For TaWAs2Cl2 (P-6m2) we ask which pressure gives a volume per atom of 17.494 Å³ within 0.090 Å³. The answer comes from a series of PBE+D3(BJ) calculations carried out in the unnamed code. Keep in mind that runs are possible only at 0, 2, 4, 6 and 8 GPa.

The starting run at 0 GPa comes out at 18.371 Å³. The value so far is too high. Since pressure lowers the volume per atom, the next run uses 4 GPa, which gives 17.326 Å³.

Since the results at 0 GPa and 4 GPa are on opposite sides of the target, the next run is at 2 GPa, in between. It gives 17.779 Å³. Between 2 GPa and 4 GPa there is no further setting to try, and neither of them comes within the tolerance of the target, even though 17.494 Å³ lies between their results. The closer one is 4 GPa, giving 17.326 Å³. Drawing a straight line between the two results, the target is reached at about 3.3 GPa.

All the runs above appear in the table below, in the order in which they were performed.

| pressure (GPa) | volume per atom (Å³) |
|---|---|
| 0 | 18.371 |
| 4 | 17.326 |
| 2 | 17.779 |